This search runs through 11 crystals that contain indium, one calculation at a time, until one has a longitudinal speed of sound of 3.686 km/s, within 0.040 km/s. All calculations use SevenNet-l3i5 in SevenNet. We already know the mean atomic mass of all candidates. The table lists it.

| candidate | structure | mean atomic mass (u) |
|---|---|---|
| Ta6InSn | Pm-3 | 164.9 |
| Y4In3Cu | Im-3m | 95.5 |
| InSb | wurtzite | 118.3 |
| AlGa2InSb2As2 | Cm | 84.3 |
| Lu3In2P5 | C2/m | 90.9 |
| In3WMo2O12 | C2/m | 50.7 |
| AlGa2InSb3As | Cm | 90.2 |
| Ga2InSbAs2 | P3m1 | 87.6 |
| In3Sb2P | Pmm2 | 103.2 |
| AlInSbN | R3m | 69.4 |
| AlGa3In2Sb6 | P3m1 | 99.7 |

Among crystals that contain indium, a higher mean atomic mass has mostly gone together with a lower longitudinal speed of sound in earlier results, and the search makes use of this.

First in line is AlGa3In2Sb6, with a result of 3.202 km/s.

To bring the value up toward the target, we take AlGa2InSb2As2, with a lower mean atomic mass of 84.3 u. Its result is 3.912 km/s.

A linear estimate from the two latest results suggests a mean atomic mass of roughly 89.2 u. Among those not yet tried, AlGa2InSb3As is nearest, with 90.2 u. Its result is 3.615 km/s.

The result is below the target. Turning to a crystal with a lower mean atomic mass, we pick Ga2InSbAs2 (87.6 u) and get 3.716 km/s.

The target of 3.686 km/s has now been reached closely enough, and this crystal ends the search after four runs.